Locating a given work function among films that contain caesium

A search was made among 8 films that contain caesium for a work function of 2.703 eV, within 0.070 eV, with each candidate calculated in turn using PBEsol in Quantum ESPRESSO 7.5.

Values of the mean nearest-neighbour distance for each candidate were available from earlier calculations and are listed in the following table.

```
candidate,crystal structure,film,mean nearest-neighbour distance (Å)
Cs2NbCuSe4(100),Fddd,7.2 Å,2.650
Cs2WCl6(110),Fm-3m,10.7 Å,2.618
CsK(110),P4/mmm,12.2 Å,4.769
CsK3(110),P4/mmm,7.6 Å,4.486
CsC8(10-10),P6/mmm,8.6 Å,1.612
Cs2K(001),–,"8 Å, Cs at the surface",4.950
Cs2Sr9(311),–,"8 Å, Cs at the surface",4.112
CsZrBr3(10-10),P6_3/mmc,13.8 Å,2.927
```

For films that contain caesium, previous results indicated that the mean nearest-neighbour distance and the work function mostly moved in opposite directions, those with a larger mean nearest-neighbour distance having a smaller work function. This informed the selection.

The first calculation, for Cs2Sr9(311), yielded 2.093 eV. The value lay below the target, so the search moved to a smaller mean nearest-neighbour distance. For CsZrBr3(10-10), with 2.927 Å, the calculation gave 2.674 eV. This crystal matched the target of 2.703 eV, and the search ended after two runs.